### Finding the biaxial strain in the (001) plane that gives AlFe (CsCl type) a set net spin moment per atom

At which biaxial strain in the (001) plane does AlFe (CsCl type) reach a net spin moment per atom of 0.409 μB, within 0.030 μB? r2SCAN calculations in VASP answer this. The geometries come from an earlier relaxation with PBE. Runs can be made at -0.8, 0, +0.8 and +1.6 % only.

The first run, at 0 %, gives 0.898 μB.

Too high, but which way to go is not yet known. At +1.6 %: 0.979 μB.

Wrong direction, so the next run goes to the other side, at -0.8 %: 0.400 μB.

This meets the target: -0.8 % gives 0.400 μB, after three runs.

Exactly 0.409 μB would need about -0.786 %, by interpolation between runs.